**Finding the biaxial strain in the (001) plane that gives Ir (fcc) a chosen mean nearest-neighbour distance**

We want to find the biaxial strain in the (001) plane at which Ir (fcc) has a mean nearest-neighbour distance of 2.679 Å, give or take 0.005 Å. To get there we run r2SCAN calculations in the unnamed code. The list of possible settings is short: -3, -1.5, 0, +1.5 and +3 %. Nothing outside that list can be run.

First we try 0 %. The result is 2.718 Å. Here the physics tells us where to go: stretching a crystal usually moves its atoms apart. Our value is too high, so we step to −1.5 % and get 2.678 Å. This is close enough to 2.679 Å, and we can stop after two runs.